The aim is to find the biaxial strain in the (100) plane at which the volume per atom of W2MoSi6 (C222) reaches 13.507 Å³, within 0.030 Å³. Calculations with r2SCAN in VASP 6.6.1 are used to answer this. Runs can be performed at -1.6, -0.8, 0, +0.8 and +1.6 %, and at no settings in between.

A first calculation at 0 % returns 13.342 Å³. At this point the result is too low. It is known that stretching a crystal usually gives it more volume. This points the search toward +1.6 %, where the value is 13.668 Å³. According to a straight line through the previous two runs, the target lies at about +0.81 %. At +0.8 %, the setting closest to this, the calculation gives 13.504 Å³. This meets the target of 13.507 Å³ within the tolerance, so the search stops after three runs.

For reference, the runs described so far are listed below in the order of calculation.

| strain (%) | volume per atom (Å³) |
|---|---|
| 0 | 13.342 |
| 1.6 | 13.668 |
| 0.8 | 13.504 |